### Finding the share of Zr replaced by V that gives ZrN (rock salt) a chosen density

Which share of Zr replaced by V gives ZrN (rock salt) a density of 6.8 g/cm³, within 0.1 g/cm³? To find out, we calculate the density with r2SCAN in VASP 6.6.1 at several settings. The choice is restricted to 0, 25, 50, 75 and 100 %, since these are the only settings at which a run can be made.

Our first calculation is made at 0 %. It gives 7.2 g/cm³.

Starting at an end of the range gave a value that was too high. That leaves a single direction to search in, and the next choice is 25 %. It yields 6.8 g/cm³. This result lies within the tolerance, which completes the search.